### Matching a required volume per atom within crystals with the cubic perovskite structure

The volume per atom is to be calculated, candidate by candidate, for 10 crystals with the cubic perovskite structure until one matches 12.24 Å³ within 0.70 Å³. All runs use r2SCAN+rVV10 in VASP. Known values of mean atomic mass for the candidates are as follows.

| candidate | mean atomic mass (u) |
|---|---|
| RbCdCl3 | 60.8 |
| LaTiO3 | 47.0 |
| CsCdCl3 | 70.3 |
| TlCdCl3 | 84.6 |
| KCdCl3 | 51.6 |
| RuBiO3 | 71.6 |
| BaTaO3 | 73.3 |
| LaAlO3 | 42.8 |
| HfSnO3 | 69.0 |
| LaFeTe3 | 115.5 |

Among crystals with the cubic perovskite structure, previous calculations indicate that those with a higher mean atomic mass tend to have a larger volume per atom. The search uses this trend.

For TlCdCl3, the first candidate, the volume per atom comes out as 27.39 Å³. Too high: the next candidate needs a lower mean atomic mass. LaTiO3, at 47.0 u, yields 12.11 Å³. This crystal meets the target of 12.24 Å³ within the tolerance, so the search stops here.